Picking one of the crystals that contain lithium by its band gap

Goal: find which of 11 crystals that contain lithium has a band gap of 0.651 eV, within 0.090 eV. We calculate the band gap one candidate at a time with mBJ in VASP 6.6.1. Before these calculations, another method, LDA, relaxes the crystal structures.

The mean atomic mass is already known for every candidate:

| candidate | mean atomic mass (u) |
|---|---|
| LiAlO2 (R-3m) | 16 |
| Na3LiS4 (P-3m1) | 26 |
| LiAlSe2 (R-3m) | 48 |
| LiAlS2 (R-3m) | 25 |
| LiTaNbAgO6 (R3) | 48 |
| Li2TaNbO6 (R3) | 38 |
| Li2MnO3 (C2/m) | 19 |
| Li2HfMoO6 (R-3) | 38 |
| LiGaO2 (P4/mmm) | 27 |
| Li2TaVO6 (R3) | 34 |
| LiAlTe2 (R-3m) | 72 |

For crystals that contain lithium, earlier results link a higher mean atomic mass to a smaller band gap in most cases. That guides which candidate comes next.

We begin the search at Na3LiS4, which yields 2.554 eV. The result lies above the target. Next is Li2TaNbO6, whose mean atomic mass is higher (38 u), and it yields 4.450 eV. The result for Li2TaNbO6 moves away from the target, against the rule of thumb. So the mean atomic mass is not all that counts, and we continue. Since the value is too high, we try LiAlTe2, which has a higher mean atomic mass (72 u). Result: 0.599 eV. This crystal is the one the search looks for, so it stops here.